The question addressed here is what biaxial strain in the (10-10) plane gives ZnTe (P6_422) a band gap of 1.533 eV, allowing a deviation of 0.003 eV. It is answered by calculations with TASK in GPAW. Structural relaxation was carried out beforehand with HSE06, and the resulting structures were used without further change. Results can be obtained at -3, -2, -1 and 0 %, but not at intermediate or further settings.

At 0 %, the initial calculation yields 1.542 eV. The value from the first run, taken at an end of the range, was too high. Since the search cannot go further in that direction, it proceeds to −2 %, where the value is 1.495 eV. The results at −2 % and 0 % lie on either side of the target. A calculation at the intermediate setting −1 % yields 1.527 eV. Between the adjacent settings −1 % and 0 %, the results bracket the target of 1.533 eV, yet both lie outside the tolerance. The best available choice is therefore −1 %, which gives 1.527 eV. By linear interpolation, the target corresponds to about −0.6 %.

The following table gives all runs described above, in the order in which they were made.

```
strain (%),band gap (eV)
0,1.542
-2,1.495
-1,1.527
```